At which biaxial strain in the (001) plane does the density of Si7Ge (P-4m2) reach 2.827 g/cm³, to within 0.005 g/cm³? Calculations with PET-MAD-S 1.6 in UPET 0.3.1 answer this. The choice is restricted to -3, -2, -1 and 0 %.

A first run is made at −2 %. It gives 2.796 g/cm³. −3 % is tried next because the value so far is too low and stretching a crystal usually lowers its density. The result is 2.830 g/cm³. The result is within the tolerance. The search is complete after two runs.